Selecting from crystals that contain copper by minimum direct gap

We seek a crystal among 8 crystals that contain copper with a minimum direct gap of 1.829 eV, within 0.050 eV. The minimum direct gap is computed for one candidate at a time. The calculations use revPBE+D3(BJ) in GPAW 26.7.0. A separate relaxation with PBE gave the crystal structures.

We already know the mean atomic mass of every candidate. The table lists these values.

\begin{tabular}{lr}
\hline
candidate & mean atomic mass (u) \\
\hline
AlInCu2Se4 (P-3m1) & 73.1 \\
AlInCu2S4 (P-3m1) & 49.6 \\
Cu2O (Pn-3m) & 47.7 \\
AlInCu2O4 (P-3m1) & 41.6 \\
CsCu2Br3 (Cmcm) & 83.3 \\
SrCu2O2 (I4\_1/amd) & 49.3 \\
CsCu2I3 (Cmcm) & 106.8 \\
CsCu2Cl3 (Cmcm) & 61.1 \\
\hline
\end{tabular}

The choice rests on earlier results for crystals that contain copper. There, a higher mean atomic mass mostly comes with a larger minimum direct gap. First candidate: CsCu2I3, with a minimum direct gap of 2.199 eV. Too high. The next candidate needs a lower mean atomic mass. We take CsCu2Br3, at 83.3 u. The result is 1.841 eV. This crystal meets the target of 1.829 eV. The search stops here.